# Finding the biaxial strain in the (001) plane that gave ThAu (Cmcm) a set density

The question was at which biaxial strain in the (001) plane the density of ThAu (Cmcm) came to 13.383 g/cm³, within 0.030 g/cm³. This was answered by r2SCAN calculations in the unnamed plane-wave code. Runs were possible only at -3, -1.5, 0, +1.5 and +3 %.

Run 1 was made at 0 % and gave 13.658 g/cm³. Result too high. Because stretching a crystal usually lowers its density, the search moved to +3 %, which returned 13.372 g/cm³. That met the target within the tolerance. The search was closed after two runs.